### CdGeP2 (I-42d): reaching a set maximum zone-centre phonon frequency without LO shift by adjusting biaxial strain in the (110) plane

My target is a maximum zone-centre phonon frequency without LO shift of 321.1 cm⁻¹ for CdGeP2 (I-42d), with a tolerance of 1.0 cm⁻¹. I vary the biaxial strain in the (110) plane and calculate each setting with MACE-MPA-0 in MACE. I have set up calculations at -3, -2, -1 and 0 % only. Settings between these values are not possible.

My first calculation was at -3 %. The result is 347.8 cm⁻¹. Since the first value, taken at one end of the available settings, was too high, the remaining candidates all lie on a single side. Next comes -2 %, and it gives 339.4 cm⁻¹.

Fitting a line to the last two runs puts the target at about +0.2 %, so I went to 0 % as the nearest setting. It gives 321.0 cm⁻¹. This meets the target within the tolerance, so I concluded the search after three runs.

The table below lists all the runs I have described so far, in the order I made them.

| strain (%) | max. phonon at Γ, no LO shift (cm⁻¹) |
|---|---|
| -3 | 347.8 |
| -2 | 339.4 |
| 0 | 321.0 |